### Setting the pressure of Ta (fcc) through the choice of volume per atom

Using the unnamed code with r2SCAN, we change the volume per atom for Ta (fcc) until its pressure lies within 2.0 GPa of 2.5 GPa. Runs can be done only at 17.244, 18.01, 18.043, 18.151, 18.525 and 20.858 Å³.

At 18.043 Å³, the first result is 6.7 GPa. The current result is too high. Because a smaller volume means a higher pressure, the step goes to 18.525 Å³. It gives 1.1 GPa. That meets the target 2.5 GPa within the tolerance. Search complete after two runs. Interpolation between runs puts the exact value of 2.5 GPa at about 18.4045 Å³.